**The biaxial strain in the (001) plane at which WMoSi4 (C2/m) reaches a given density**

Using PBE in VASP, we look for the biaxial strain in the (001) plane that gives WMoSi4 (C2/m) a density of 7.78 g/cm³, within 0.01 g/cm³. We are restricted to the settings 0, +0.75, +1.5 and +2.25 %, since these are the only ones for which calculations can be run.

The search starts at 0 %, where the calculation gives 7.96 g/cm³. The value so far is too high. Since stretching a crystal usually lowers its density, the next setting lies on the side that corrects this, and it is +0.75 %. It gives 7.87 g/cm³. Drawing a straight line through the last two results, we expect the target at about +1.50 %. The closest setting we can use is +1.5 %. It gives 7.78 g/cm³. That is within the tolerance, and the search stops here.

The following table summarizes the runs just described, listed in the order in which they were made.

| strain (%) | density (g/cm³) |
|---|---|
| 0 | 7.96 |
| 0.75 | 7.87 |
| 1.5 | 7.78 |